We search for the pressure that brings the volume per atom of LiSiBO4 (I-4) to 8.40 Å³, allowing 0.05 Å³, using PBEsol in VASP. The setting can take the values 0, 5, 10 and 15 GPa, and runs at intermediate settings are not possible.

A first run at 0 GPa yields 9.48 Å³.

The value so far is too high. Since pressure lowers the volume per atom, the next run moves to 10 GPa. It gives 8.70 Å³.

The straight line through the last two results meets the target at roughly 13.8 GPa. Running at the nearest setting, 15 GPa, gives 8.41 Å³.

With this, the target is met and the search is complete.